The task is to find the strain along [001] under uniaxial stress at which RuO2 (rutile) has a c-axis phonon-limited resistivity at 300 K of 38.08 μΩ cm, within 0.30 μΩ cm, using PBEsol in the unnamed plane-wave code. Calculations are available only at the following settings: -1, -0.5, 0, +0.5 and +1 %.

The run at -0.5 % comes first and gives 43.45 μΩ cm. Since the value is too high and its trend unknown, a second run is made at -1 %. It yields 48.49 μΩ cm. By a linear estimate, the target lies at about +0.03 %. The next run uses the nearest available setting, 0 %, and gives 40.54 μΩ cm. A linear estimate from the last two runs points to about +0.31 %. The closest setting available is +0.5 %, which gives 39.02 μΩ cm. Drawing a straight line through the last two results puts the target near +0.81 %. At +1 %, the nearest setting, the value is 38.18 μΩ cm. With this value inside the tolerance, the search is complete after five runs.